Calculations with PET-OMat-S in UPET are made, candidate by candidate, to find which of 10 crystals that contain cadmium reaches a bulk modulus of 55.1 GPa within 2.0 GPa. The volume per atom of each candidate is known from earlier calculations and is listed below.

| candidate | structure | volume per atom (Å³) |
|---|---|---|
| CdGeAsN | P3m1 | 20.2 |
| Be3CdSeS3 | R3m | 17.6 |
| ZnCdO2 | P-4m2 | 14.5 |
| CdSnSb2 | I-42d | 36.3 |
| CdPbP2 | I-42d | 27.9 |
| ZnGa2CdCu2S6 | P1 | 20.4 |
| Mn2ZnCd | P4/mmm | 15.5 |
| Zn3Cd3P4 | P-43m | 21.5 |
| CsRbCd2Br6 | Fm-3m | 35.2 |
| Cd6TeSe2S3 | P31m | 29.0 |

A trend is known from earlier results for crystals that contain cadmium: a larger volume per atom mostly goes with a lower bulk modulus. It is applied here to guide the choice.

For ZnCdO2, the first candidate, a bulk modulus of 107.8 GPa is obtained.

As the last value lies above the target, CsRbCd2Br6, with a larger volume per atom of 35.2 Å³, follows. It yields 25.1 GPa.

By linear estimate, the target corresponds to a volume per atom of about 27.7 Å³. The next candidate is therefore CdPbP2, whose volume per atom is 27.9 Å³. It gives 47.9 GPa.

As the last value lies below the target, Zn3Cd3P4, with a smaller volume per atom of 21.5 Å³, follows. It yields 55.7 GPa.

This result is close enough to 55.1 GPa, and the crystal is taken as the one sought. In total, four runs were made.